### Finding the biaxial strain in the (100) plane that gives Sr2HfO4 (I4/mmm) the wanted minimum direct gap

Question: which biaxial strain in the (100) plane brings the minimum direct gap of Sr2HfO4 (I4/mmm) to 3.683 eV, within 0.005 eV? We use LDA calculations in SIESTA to find out. The crystal structures were relaxed beforehand with another method, PBE. Only the settings -1.6, -0.8, 0, +0.8 and +1.6 % can be used for the runs.

First we calculate at 0 %. This gives 3.655 eV.

The value is too low. We do not yet know the direction. A second run at -0.8 % gives 3.625 eV.

A straight line through the last two runs reaches the target at about +0.75 %. The nearest available setting is +0.8 %. It gives 3.682 eV.

This lies within the tolerance. The search took three runs.